**Looking for the right effective electron mass among crystals that contain phosphorus**

We're looking among 13 crystals that contain phosphorus for one with an effective electron mass of 1.7 mₑ, to within 0.1 mₑ. We work through them one by one, using rev-vdW-DF2 in CP2K 2026.2. All structures had already been relaxed with PBE before these calculations. The table below collects the band gap of the candidates, as found in earlier calculations.

| candidate | structure | band gap (eV) |
|---|---|---|
| Y3ZnTlAsP3 | R3m | 0.92 |
| Al6PN5 | Cm | 0.70 |
| Li3Bi2PS6 | P-3m1 | 0.48 |
| BaNa2MgPNO8 | P3 | 4.39 |
| Ga3As2P | Cm | 0.40 |
| Al12SbAsP10 | Amm2 | 0.97 |
| Ga4P3N | P-4m2 | 0.41 |
| Y3ZnTlAs3P | R3m | 0.92 |
| LiPS3 | C2/m | 1.71 |
| Y3ZnTlAs2P2 | Cmm2 | 0.90 |
| AgPS3 | C2/m | 1.24 |
| NaPS3 | C2/m | 1.87 |
| Al3GaIn2P2N4 | P1 | 1.34 |

For crystals that contain phosphorus, a larger band gap has mostly gone with a larger effective electron mass in earlier results, so that's a useful guide here.

First up is Li3Bi2PS6: 0.2 mₑ.

Since the result is below the target, we pick NaPS3 with its larger band gap of 1.87 eV. That gives 1.7 mₑ.

That matches the target of 1.7 mₑ within the tolerance, so this crystal is the one we wanted.